Worked example: which biaxial strain in the (001) plane yields the wanted strain normal to the plane for TaIrSi2 (Pmn2_1)

Problem: at which biaxial strain in the (001) plane does the strain normal to the plane of TaIrSi2 (Pmn2_1) reach -1.22 %, within 0.30 %? We answer this with calculations using PBE in VASP. The calculations are limited to the settings -3, -1.5, +1.5 and +3 %.

Start with a run at -3 %. This gives 3.27 %. Physics helps here: a crystal that is stretched in a plane usually gets thinner across it. The current value is too high. So we move to -1.5 %. Its result is 1.47 %.

From the last two points, a straight line predicts the target at roughly +0.7 %. We choose +1.5 %, which is closest. The result is -1.35 %. The value matches the target within the tolerance. The search is complete after three runs.